The question addressed is at which biaxial strain in the (0001) plane the minimum direct gap of Si3N4 (P6_3/m) reaches 4.55 eV, within 0.01 eV. This is answered by TPSS calculations in VASP. Relaxation of the crystal structures was carried out earlier with PBEsol. Only the settings -1, -0.5, 0, +0.5 and +1 % are available for the runs.

A first run was made at 0 %, giving 4.64 eV. The result is too high. Since one run does not show which way to go, a second run was made at −0.5 %, giving 4.60 eV. The linear estimate based on the last two runs is about −1.12 %. Since −1 % is the nearest available setting, it was chosen, giving 4.55 eV. As the target is reached within the tolerance, the search is stopped. Three runs were made in all.